Problem: at which pressure does the mean nearest-neighbour distance of MgSe (wurtzite) reach 2.48 Å, to within 0.01 Å? We answer this with LDA calculations in Quantum ESPRESSO. Keep in mind that calculations are available only at 0, 1.5, 3, 4.5 and 6 GPa, so the answer has to be one of these settings.

A first run at 0 GPa gives 2.54 Å. So far the result is too high. Recall that pressure usually brings the atoms closer together. Following that, we try 1.5 GPa next and obtain 2.52 Å.

From the last two runs, a linear estimate gives roughly 4.5 GPa. The closest available choice is 4.5 GPa, where we find 2.48 Å. The target is met within the tolerance, and the search is complete.